Reaching a wanted electron affinity in AlN (wurtzite): a scan of the thickness of a film with (10-10) faces

The question here is which thickness of a film with (10-10) faces brings the electron affinity of AlN (wurtzite) to 2.610 eV within 0.009 eV. It is answered with r2SCAN calculations in GPAW. At settings other than 8.1, 10.8, 13.5 and 16.2 Å, no runs could be done.

The first run, at 16.2 Å, gives 2.518 eV. With the first run at the limit of the range and its value too low, only the settings on the far side were left to try. 13.5 Å came next and gave 2.549 eV. The value approached the target but did not reach it, so 10.8 Å is tried next and gives 2.608 eV. The result lies close enough to 2.610 eV to count as a match, and the search stopped here.